**Search over pressure for a given density in WMo3S8 (Pmm2)**

The aim is to find the pressure at which the density of WMo3S8 (Pmm2) comes to 6.20 g/cm³, within 0.02 g/cm³, using PBE+D3(BJ) calculations in VASP. The accessible settings are limited to 0, 1.5, 3 and 4.5 GPa, and no intermediate values can be run.

The search starts at 1.5 GPa, which gives 5.98 g/cm³. At this stage the value is too low. Given that pressure raises the density, 4.5 GPa is the setting to try next, and it gives 6.21 g/cm³.

That result lies within the tolerance, so the search stops here after two runs. By interpolation, the setting for exactly 6.20 g/cm³ is about 4.37 GPa.